# Locating a target estimated Vickers hardness among crystals of space group P-43m that contain nitrogen

For a set of 8 crystals of space group P-43m that contain nitrogen, a candidate with an estimated Vickers hardness of 6.8 GPa, within 0.3 GPa, was sought. The calculations were performed with the unnamed plane-wave code and r2SCAN, one candidate at a time.

Values of the formation energy are available from earlier calculations for all candidates and are collected in the following table.

| candidate | formation energy (eV/atom) |
|---|---|
| Ga4PN3 | -0.394 |
| AlIn3N4 | -0.429 |
| Al4PN3 | -1.097 |
| In4PN3 | -0.024 |
| B4PN3 | -0.594 |
| Ga3InN4 | -0.460 |
| In4P3N | -0.198 |
| GaIn3N4 | -0.192 |

Earlier results for crystals of space group P-43m that contain nitrogen show that those with a higher formation energy mostly have a lower estimated Vickers hardness. This trend was used to guide the choice of candidates. A value of 41.5 GPa was obtained for the first candidate, B4PN3. A crystal with a higher formation energy was required, since the result was too high. For In4PN3, with -0.024 eV/atom, the calculation yielded 6.8 GPa. Since this result lies within the tolerance, the search was concluded with this crystal.